We looked for the biaxial strain in the (010) plane that brings the strain normal to the plane of AlAgO2 (Pna2_1) to -2.4 % (tolerance 0.3 %), calculating with MACE-MPA-0 in MACE 0.3.16. Calculations can only be run at the following settings: -2.4, -1.2, +1.2 and +2.4 %.

The run at +1.2 % comes out at -1.3 %. Because a crystal that is stretched in a plane usually gets thinner across it, a result that is too high calls for a move towards +2.4 %. That run gives -2.5 %. Close enough to -2.4 %, so the search is complete. Interpolated between the runs, +2.30 % would give -2.4 % exactly.